The target is a volume per atom of 15.248 Å³ for Al12CuRu (Amm2), within 0.070 Å³. We calculate with PET-OMat-S in UPET to locate the pressure that gives it. Runs are available at 0, 2.5, 5 and 10 GPa and at no other setting.

Our first run uses 0 GPa and returns 15.985 Å³. The value so far is too high. Since pressure lowers the volume per atom, the search moves to 2.5 GPa, which gives 15.581 Å³.

A straight line through the last two runs reaches the target at about 4.6 GPa. The nearest available setting, 5 GPa, gives 15.229 Å³. The value is close enough to the target, so the search concludes after three runs.